Finding a crystal with a wanted elastic constant C12 among crystals of space group P-3m1

In this example, the question is which of 14 crystals of space group P-3m1 has an elastic constant C12 of 24 GPa, within 1 GPa. We calculate the elastic constant C12 for one candidate at a time, using PBE+D3(BJ) in VASP.

Earlier calculations give the mean nearest-neighbour distance of each candidate, listed in the table below.

```
candidate    mean nearest-neighbour distance (Å)
PtSeS                                       2.46
TiSnSe4                                     2.67
ZrTiS4                                      2.49
In2S3                                       2.58
GeSeS                                       2.49
Hf2TeSe3                                    2.72
ZrSnSe4                                     2.71
Sb2S3                                       2.70
SnBi2Sb2Te7                                 3.07
Sc2Zn2S5                                    2.49
HfSnSe4                                     2.70
Ga2SeS                                      2.41
Hf3Se2S4                                    2.56
HfTiS4                                      2.48
```

Among crystals of space group P-3m1, those with a larger mean nearest-neighbour distance have mostly shown a lower elastic constant C12 in earlier results. That rule guides the choice here.

As a first try, Ga2SeS gives 26 GPa.

That is too high, so next is a crystal with a larger mean nearest-neighbour distance: HfTiS4, at 2.48 Å. It gives 28 GPa.

Contrary to expectation, HfTiS4 moved the result away from the target. The mean nearest-neighbour distance alone does not decide the outcome, and the search goes on. Because the result is too high, we choose Hf3Se2S4, whose mean nearest-neighbour distance of 2.56 Å is larger. Its result is 23 GPa.

Here we have found the crystal we wanted, after three runs.